Candidates for a given maximum zone-centre phonon frequency without LO shift among crystals of space group Fm-3m

The question addressed is which of 11 crystals of space group Fm-3m has a maximum zone-centre phonon frequency without LO shift of 480 cm⁻¹, within 60 cm⁻¹. The maximum zone-centre phonon frequency without LO shift is calculated one candidate at a time with PBEsol in VASP.

For all candidates, the mean atomic mass is known in advance. The values are given in the following table.

| candidate | mean atomic mass (u) |
|---|---|
| Cs2NaInF6 | 51.76 |
| Sr2FeH6 | 26.35 |
| ZrHfPb2O6 | 78.01 |
| Cs2NaSbCl6 | 62.33 |
| K2GaAgF6 | 36.98 |
| K2InAgCl6 | 51.36 |
| Ba2HfTiSe6 | 97.48 |
| Rb2SnBr6 | 85.45 |
| Sr2AgIO6 | 50.60 |
| K2NbBiO6 | 47.61 |
| Na2LiAlH6 | 8.60 |

In choosing candidates, use is made of earlier results for crystals of space group Fm-3m, in which a lower maximum zone-centre phonon frequency without LO shift was mostly found where the mean atomic mass was higher.

A first calculation was made for K2NbBiO6, giving 801 cm⁻¹. Since the result was too high, Cs2NaSbCl6 was chosen next for its higher mean atomic mass of 62.33 u. A value of 275 cm⁻¹ was obtained. Drawing a straight line through the last two results gives a mean atomic mass of about 56.59 u for the target. Among those left, Cs2NaInF6 (51.76 u) is nearest, and it yielded 472 cm⁻¹. The result matches the target, 480 cm⁻¹, and this crystal is accepted. The search is completed after three runs.